**The volume per atom of crystals of space group P2_1/m and a search for a target value**

We have 9 crystals of space group P2_1/m to choose from. We want one with a volume per atom of 17.068 Å³, give or take 0.200 Å³. Each candidate is calculated in turn with PET-OMAD-S in UPET. Each candidate comes with a known mean atomic mass, listed here:

```json
[
  {"candidate": "HfTiGe2", "mean atomic mass (u)": 93},
  {"candidate": "Si2GeN4", "mean atomic mass (u)": 26},
  {"candidate": "Si2SnN4", "mean atomic mass (u)": 33},
  {"candidate": "Ge2SnN4", "mean atomic mass (u)": 46},
  {"candidate": "Zr2TaNbN4", "mean atomic mass (u)": 64},
  {"candidate": "Ag2PdSn", "mean atomic mass (u)": 110},
  {"candidate": "ZrTi2FeNi2", "mean atomic mass (u)": 60},
  {"candidate": "Si2PbN4", "mean atomic mass (u)": 46},
  {"candidate": "Al6Se7", "mean atomic mass (u)": 55}
]
```

We can lean on earlier results for crystals of space group P2_1/m. In those, crystals with a higher mean atomic mass mostly had a larger volume per atom. The choice follows this trend. First candidate: Si2GeN4. Its volume per atom is 11.086 Å³. That is too low. So next we pick a crystal with a higher mean atomic mass: Zr2TaNbN4, at 64 u. It gives 11.028 Å³. This is further from the target than before, even though Zr2TaNbN4 was chosen by the rule of thumb. Clearly the mean atomic mass is not the only thing that matters. We keep going. We are below the target. So we look for a higher mean atomic mass. Ag2PdSn, at 110 u, gives 17.187 Å³. This is the crystal we were looking for.